### Searching crystals that contain tantalum for one with the wanted maximum zone-centre phonon frequency without LO shift

To find a crystal with a maximum zone-centre phonon frequency without LO shift of 259 cm⁻¹ (within 20 cm⁻¹) among 12 crystals that contain tantalum, I ran PBEsol calculations in CP2K 2026.2, one candidate after another.

From earlier calculations, the volume per atom of each candidate is as follows:

```
candidate,structure,volume per atom (Å³)
Ta4Ge3C,P-43m,21.1
TaC,zinc blende,13.7
TaP,I4_1md,15.5
LuScTa2O8,I-4m2,13.4
TaPtSi,half-Heusler,17.6
Ta2NbN3,P-6,11.3
TiTaAl2,I4/mmm,16.1
YTaO4,I-4m2,14.5
TaPbSe2,P-6m2,24.2
LuTaO4,P-4m2,10.9
TaAl6W,P4/mmm,15.4
Ta2Te5,I4/mmm,49.8
```

Within crystals that contain tantalum, earlier results point to a lower maximum zone-centre phonon frequency without LO shift for those with a larger volume per atom in most cases, so I used that as a guide.

The first candidate was Ta4Ge3C, with a maximum zone-centre phonon frequency without LO shift of 570 cm⁻¹.

Being above the target, this pointed towards a larger volume per atom, so I took TaPbSe2 next, with a volume per atom of 24.2 Å³, and got 280 cm⁻¹.

That is too high, so the next candidate had a larger volume per atom: Ta2Te5, at 49.8 Å³. It gave 242 cm⁻¹.

This crystal fits the target, so no further candidates needed checking.